The question addressed is at which strain along [001] under uniaxial stress the volume per atom of La3Al3N2O6 (Cm) comes to 15.438 Å³, within 0.020 Å³. It is answered with PET-OMat-S calculations in UPET. Runs are possible only at the following settings: -2.4, -1.2, 0, +1.2 and +2.4 %.

At 0 %, a value of 15.348 Å³ is obtained in the first run. The value obtained so far is too low. Since stretching a crystal usually gives it more volume, +1.2 % was run next, and 15.432 Å³ was obtained. The target of 15.438 Å³ is thereby met within the tolerance. No further runs are needed.